Consider TiNbCo4 (F-43m). Calculations with MACE-MPA-0 in MACE 0.3.16 are used to find the biaxial strain in the (111) plane at which its volume per atom equals 12.906 Å³, to within 0.030 Å³. The setting cannot be varied freely here, because results can be obtained at 0, +1.2, +2.4 and +3.6 % and at no other values.

Starting at 0 %, we find 12.664 Å³.

So far the value is too low. Since stretching a crystal usually gives it more volume, the next setting should lie on the side that corrects this, and we therefore try +1.2 %, which gives 12.817 Å³.

From a linear estimate through the last two runs, the target should lie near +1.9 %. The closest setting on offer is +2.4 %, which gives 12.973 Å³.

The target of 12.906 Å³ falls between the results for +1.2 % and +2.4 %, two neighbouring settings, and neither of these results lies within the tolerance. The nearer is +2.4 %, at 12.973 Å³. If the result changed linearly between the two settings, the target would be reached at about +1.9 %.